**Finding the biaxial strain in the (0001) plane that gives LuGa2InO6 (R3) a target mean nearest-neighbour distance**

Which biaxial strain in the (0001) plane gives LuGa2InO6 (R3) a mean nearest-neighbour distance of 2.005 Å, within 0.002 Å? We address this with PBEsol calculations in VASP. Calculations are available only at -1.6, -0.8, 0, +0.8 and +1.6 %.

Our first run uses +0.8 % and returns 1.999 Å.

The result to date is too low. The next step follows from the fact that stretching a crystal usually moves its atoms apart. Setting +1.6 % gives 2.008 Å. The search ends without a setting inside the tolerance. The target, 2.005 Å, falls between the results of the neighbours +0.8 % and +1.6 %. Of these, +1.6 % is closer, at 2.008 Å. A linear estimate places the target at about +1.33 %.